Tuning the minimum direct gap of SnF2 (P4_12_12) through the thickness of a film with (001) faces

We look for the thickness of a film with (001) faces that brings the minimum direct gap of SnF2 (P4_12_12) to 3.525 eV (tolerance 0.030 eV), calculating with RPBE in VASP. All structures had been relaxed with PBE before these calculations. The available settings are 6.4, 10.7, 15 and 19.3 Å, and no others.

At 6.4 Å, the result is 3.201 eV.

We started at the end of the range, and the result came out too low. That leaves settings on one side only. Next is 15 Å, which gives 3.512 eV.

That is within the tolerance, so the search stops here.